Here the goal is a band gap of 1.39 eV for CuBSe2 (I-42d), to within 0.01 eV, by adjusting the pressure. I did the calculations with MS-PBEl in VASP 6.6.1. The crystal structures come from a prior HSE06 relaxation. For this I'm restricted to runs at 0, 3, 6 and 12 GPa.

First I tried 0 GPa. That gives 1.65 eV.

With the first run placed at one end of the range of settings and its result too high, all remaining candidates lie on a single side. Among them, 3 GPa comes next, and it gives 1.58 eV.

Linearly, the last two runs point to about 11.1 GPa. I used 12 GPa, the nearest available setting, which comes out at 1.39 eV.

Since this is within the tolerance, I ended the search here.